### TiMo5 (P4/mmm): finding the right strain along [100] under uniaxial stress for a target volume per atom

What strain along [100] under uniaxial stress puts the volume per atom of TiMo5 (P4/mmm) at 15.857 Å³? Within 0.006 Å³ is good enough. We try settings one by one with CHGNet 0.3.0 in the chgnet package. Runs are possible at -2, -1, 0, +1 and +2 %. That's the full list.

We start at -2 %. That gives 15.792 Å³.

Right now we are too low. Here is the physics: stretching a crystal usually gives it more volume. That points to -1 %. The result is 15.831 Å³.

The straight line through the last two results reaches the target near -0.3 %. So next is 0 %, the closest we have. That gives 15.858 Å³.

That is inside the tolerance. We end the search after three runs.

Let's put all the runs in one table, first to last.

| strain (%) | volume per atom (Å³) |
|---|---|
| -2 | 15.792 |
| -1 | 15.831 |
| 0 | 15.858 |